## In search of the right biaxial strain in the (0001) plane: the volume per atom of ZrSe2 (CdI2 type)

At which biaxial strain in the (0001) plane does the volume per atom of ZrSe2 (CdI2 type) come to 24.820 Å³, within 0.060 Å³? I tried to answer this with PBE+D3(BJ) calculations in VASP 6.6.1. Only the following settings could be computed: -1.5, -0.75, 0, +0.75 and +1.5 %.

My first run, at 0 %, gives 24.369 Å³. So far the value was too low. It is well established that stretching a crystal usually gives it more volume, so the next setting to try was +1.5 %, and it gave 24.953 Å³.

The target falls somewhere between 0 % and +1.5 %. At +0.75 %, between the two, I get 24.663 Å³. So the target of 24.820 Å³ cannot be hit with the settings on offer. It lies between the results for the neighbours +0.75 % and +1.5 %, neither within the tolerance. The best of the two is +1.5 %, with 24.953 Å³. If the value changed in a straight line between them, it would reach the target at about +1.16 %.

For completeness, here are all the runs described above, in the order I made them.

```
strain (%)  volume per atom (Å³)
0                         24.369
1.5                       24.953
0.75                      24.663
```